Find the strain along [001] under uniaxial stress for which the band gap of Al3InN4 (I4/mmm) equals 3.498 eV, within 0.020 eV. The calculations use HSE06@PBE and run in GPAW 26.7.0. The crystal structures were relaxed beforehand with PBEsol. The allowed settings are -1.2, 0, +1.2 and +2.4 %. We cannot run a calculation at any other setting.

First, a run at +2.4 %. This gives 3.193 eV. Since the first run sits at the end of the range and gives a value that is too low, only one direction is open. We try +1.2 %. This gives 3.348 eV.

Draw a straight line through the last two results. It meets the target near 0.0 %. We run at 0 %, the closest setting. The result is 3.511 eV. The target of 3.498 eV is reached within the tolerance. The search ends after three runs.